For Al (P6_3/mmc), which pressure brings the lattice parameter a to 2.7980 Å, give or take 0.0030 Å? We find out by running r2SCAN in VASP. In this set of calculations, runs are possible at 0, 1.5, 3 and 6 GPa and nowhere in between.

Our first calculation is at 0 GPa, and it gives 2.8260 Å. We are too high at the moment. Recall that pressure usually shortens the lattice parameters. Following that, we try 3 GPa next, which gives 2.7974 Å. That is within the tolerance, so the search ends here after two runs.